To identify a crystal with a defect formation energy of 15.821 eV (tolerance 0.800 eV) among 12 point defects in crystals that contain oxygen, r2SCAN calculations were run in the unnamed code for one candidate at a time.

The table below gives the outward shift of the neighbours for each candidate, as obtained in previous calculations.

| candidate | crystal structure | defect | mean outward shift of neighbours (Å) |
|---|---|---|---|
| CdSbO3 | R3 | Cd vacancy (site 2 of 2), cell of 29 atoms | 0.15 |
| Ba2NbGaO6 | P4/mmm | Nb-on-Ga antisite, cell of 40 atoms | -0.04 |
| Pb2TeO5 | C2/m | Te-on-Pb antisite (site 2 of 2), cell of 32 atoms | -0.14 |
| Li3AlGa2O6 | Cm | O vacancy (site 2 of 4), cell of 35 atoms | 0.10 |
| ZrHf3O8 | Amm2 | O vacancy (site 1 of 6), cell of 23 atoms | -0.06 |
| Ba2ZrSnO6 | P4/mmm | Ba vacancy, cell of 29 atoms | 0.09 |
| LuScB2O6 | R-3 | Sc vacancy, cell of 39 atoms | 0.16 |
| La3NbO7 | Cmcm | Nb vacancy, cell of 43 atoms | 0.23 |
| Ba2TiRuO6 | P4/mmm | Ru-on-Ti antisite, cell of 40 atoms | 0.01 |
| Ba3Sn2PbO9 | P-3m1 | Ba vacancy (site 2 of 2), cell of 29 atoms | 0.06 |
| ThZrTiO6 | Cm | Th vacancy, cell of 35 atoms | 0.23 |
| SiGeO4 | I4_1md | Si-on-Ge antisite, cell of 48 atoms | -0.07 |

Earlier results for point defects in crystals that contain oxygen showed that those with a larger outward shift of the neighbours mostly had a higher defect formation energy. This guided the choice of candidates.

A first calculation for the O vacancy in Li3AlGa2O6 yielded a defect formation energy of 3.313 eV. The result was too low, so a crystal with a larger outward shift of the neighbours was chosen next: the Nb vacancy in La3NbO7, with an outward shift of the neighbours of 0.23 Å. It gave 17.535 eV. The next candidate, the Sc vacancy in LuScB2O6, was chosen for its smaller outward shift of the neighbours of 0.16 Å, because the previous value was too high. It gave 15.338 eV. This value agreed with the target of 15.821 eV within the tolerance, and the crystal was taken as the one sought.